A Fermi velocity of 5.62 ×10⁵ m/s, to within 0.20 ×10⁵ m/s, is the aim of a search among 16 crystals that contain molybdenum. Candidates are calculated one at a time with LAK in VASP. The table below gives the mean atomic mass, which is known beforehand for each candidate.

```
candidate,structure,mean atomic mass (u)
TaW2Mo,P4/mmm,161.15
VMo,Cmmm,73.45
PtMo,Pmma,145.52
NbWMo2,Heusler,117.16
MoAs,NiAs type,85.44
Ti2CuMo,Heusler,63.81
NbMo3,Immm,95.19
Ti2AlMo,Heusler,54.67
VAlMo,I4mm,57.96
TaMoN2,P-3m1,76.23
TaMo,P4/nmm,138.45
MoN,NiAs type,54.98
TiCo2Mo,Cmmm,65.42
NbWMo2,F-43m,117.16
CrAlMo,I4mm,58.31
AlCu2Mo,F-43m,62.51
```

For crystals that contain molybdenum, a higher mean atomic mass has mostly been found together with a higher Fermi velocity. The next candidate is chosen on this basis.

The first candidate is Ti2CuMo, for which a Fermi velocity of 3.49 ×10⁵ m/s is obtained. As the value is too low, NbWMo2 (Heusler) is calculated next, its mean atomic mass being higher at 117.16 u. The result is 7.32 ×10⁵ m/s. From a linear estimate through the last two results, the target corresponds to a mean atomic mass of about 93.48 u. The closest remaining candidate is NbMo3, with 95.19 u, which yields 7.16 ×10⁵ m/s. Too high a value is obtained, so the search moves to a lower mean atomic mass. For TiCo2Mo, with 65.42 u, the result is 3.42 ×10⁵ m/s. A straight line through the last two results places the target at a mean atomic mass of about 82.93 u. Of the remaining candidates, MoAs comes nearest (85.44 u) and gives 5.65 ×10⁵ m/s. The target is met by this crystal, so no further candidates are examined.